Using PBEsol in VASP 6.6.1, we seek the strain along [0001] under uniaxial stress for which the volume per atom of Ti4AlN3 (P6_3/mmc) comes to 11.16 Å³, allowing a tolerance of 0.02 Å³. Runs were possible at -3, -1.5, 0, +1.5 and +3 % and at no other settings, which limits the question to these points.

The first run, at 0 %, gives 11.07 Å³.

The value so far was too low. Because stretching a crystal usually gives it more volume, the next run used +3 %, which gave 11.28 Å³.

A straight line through the last two runs reaches the target at about +1.3 %. The nearest available setting is +1.5 %, which gives 11.17 Å³.

This lies within the tolerance, so the search ends here.